Which of 13 crystals that contain beryllium has a density of 6.08 g/cm³, within 0.20 g/cm³, is determined with PBE in VASP, the density being calculated for one candidate at a time. For every candidate, the mean atomic mass is already available, as listed below.

```
candidate	mean atomic mass (u)
Be3Cd2O3 (P6/mmm)	37.48
LiTaBe2N3 (P-6m2)	35.42
Cs2Be (antifluorite)	91.61
Mg3Be (P1)	20.48
Zn5Be2CdHg4Te12 (P1)	116.29
BeTe3 (Fm-3m)	97.95
BeB2P3 (Amm2)	20.59
Be4Cd4Te5O3 (P1)	73.23
Be2F (P-42_1m)	12.34
Be4InN (P4/mmm)	27.48
Mg2BeS3 (P6mm)	25.63
Y2Be2N (P4/mmm)	41.97
CaBe3 (I4/mmm)	16.78
```

Earlier results for crystals that contain beryllium indicate that a higher mean atomic mass mostly comes with a higher density, and the candidates are chosen with this in mind.

The first candidate is Be4InN, for which a density of 4.15 g/cm³ is obtained.

Too low a value is obtained, so the search moves to a higher mean atomic mass. For Be4Cd4Te5O3, with 73.23 u, the result is 4.32 g/cm³.

The value lies below the target. The next candidate, Zn5Be2CdHg4Te12, has a higher mean atomic mass (116.29 u) and yields 6.21 g/cm³.

The crystal sought is thus found after three runs.